The target is a volume per atom of 19.38 Å³ for GaAg2BS4 (I-4), with a tolerance of 0.20 Å³. The setting to be varied is the share of S replaced by Se. All runs use LDA in CP2K. Runs are possible at 0, 25, 50, 75 and 100 %, and at no other setting.

The first run, at 75 %, gives 19.96 Å³. The value is too high, but one run gives no direction. A further run at 100 % is needed. It yields 20.98 Å³. A straight line through the last two runs reaches the target at about 61 %. The nearest available setting is 50 %. It gives 19.30 Å³. The result is close enough to 19.38 Å³. The search is complete after three runs.